# Screening crystals of space group R3m that contain sulfur for a target minimum optical phonon frequency

Among 9 crystals of space group R3m that contain sulfur, a crystal is sought whose minimum optical phonon frequency equals 70.4 cm⁻¹ to within 2.0 cm⁻¹. Candidates are calculated one after the other with PBEsol+D3(BJ) in SIESTA.

The mean nearest-neighbour distance of each candidate is known from earlier calculations and is listed below.

<table>
<tr><th>candidate</th><th>mean nearest-neighbour distance (Å)</th></tr>
<tr><td>MgCd3Se2S2</td><td>2.53</td></tr>
<tr><td>Al2SeS</td><td>2.38</td></tr>
<tr><td>GaHgSbS</td><td>2.45</td></tr>
<tr><td>GaInS2</td><td>2.43</td></tr>
<tr><td>GaCuTeS</td><td>2.34</td></tr>
<tr><td>Mg4CdTeS4</td><td>2.49</td></tr>
<tr><td>Ga2SeS</td><td>2.40</td></tr>
<tr><td>In2SeS</td><td>2.59</td></tr>
<tr><td>MgHg3Se2S2</td><td>2.55</td></tr>
</table>

In earlier results for crystals of space group R3m that contain sulfur, the mean nearest-neighbour distance and the minimum optical phonon frequency mostly move in opposite directions: a larger mean nearest-neighbour distance goes with a lower minimum optical phonon frequency. This is used to select candidates.

The search begins with MgHg3Se2S2, which gives 11.2 cm⁻¹.

As the value falls short of the target, the next candidate is chosen with a smaller mean nearest-neighbour distance. This is Al2SeS (2.38 Å), which yields 71.3 cm⁻¹.

The result matches the target of 70.4 cm⁻¹, so this is the crystal that was looked for.